Setting the lattice parameter a of PbSe2 (I4/mcm) by variation of share of Pb replaced by V

For PbSe2 (I4/mcm), the share of Pb replaced by V is varied until the lattice parameter a comes to 6.306 Å within 0.008 Å. Method: r2SCAN, program: the unnamed code. Only the settings 0, 6.25, 12.5 and 25 % are available for calculation.

A first run at 6.25 % gives 6.452 Å. The value is above the target. A second run at 0 % is made to find the direction and gives 6.478 Å. The last step went the wrong way, so 25 %, on the other side, is tried next. It gives 6.311 Å. The result lies within the tolerance of the target, so the search was ended after three runs.